Which of 10 crystals of space group Pmmm that contain carbon has a density of 11.24 g/cm³, within 0.30 g/cm³? To answer this, we run PET-MAD-S 1.6 calculations in UPET 0.3.1, one candidate at a time. Before the search, we collect the known mean atomic mass of every candidate in a table.

| candidate | mean atomic mass (u) |
|---|---|
| Ta3MoC4 | 85.86 |
| Ti4CN3 | 30.69 |
| TiTa3C4 | 79.85 |
| Ta5VC6 | 85.65 |
| Nb4P3C | 59.57 |
| ZrTa3C4 | 85.26 |
| HfTa3C4 | 96.17 |
| Sc2Cu3Ru3C2 | 60.78 |
| ZrHf3C4 | 84.34 |
| Ta3NbC4 | 85.47 |

Earlier results for crystals of space group Pmmm that contain carbon show that those with a higher mean atomic mass mostly have a higher density. I use this to guide the choice.

We begin the search with Ti4CN3. Its density comes out as 5.24 g/cm³. To raise the result, we look for a crystal with a higher mean atomic mass. Sc2Cu3Ru3C2, at 60.78 u, gives 7.77 g/cm³. Since the last value is too low, the next candidate is ZrHf3C4, with a higher mean atomic mass of 84.34 u. We obtain 11.06 g/cm³. This matches 11.24 g/cm³ within the tolerance, so the search ends here after three runs.